### The pressure at which MnFe3CoNi3 (Pmm2) attains a prescribed density

This search seeks the pressure for which the density of MnFe3CoNi3 (Pmm2) equals 8.40 g/cm³ within 0.02 g/cm³. All runs are MEAM calculations in LAMMPS. Only the settings 0, 3, 6 and 9 GPa are available for calculation.

The search starts at 0 GPa, which gives 8.27 g/cm³. The last result was too low. The relevant physical fact is that pressure raises the density. Accordingly, 3 GPa was chosen next. This run gave 8.41 g/cm³. This is within the tolerance. The search is complete.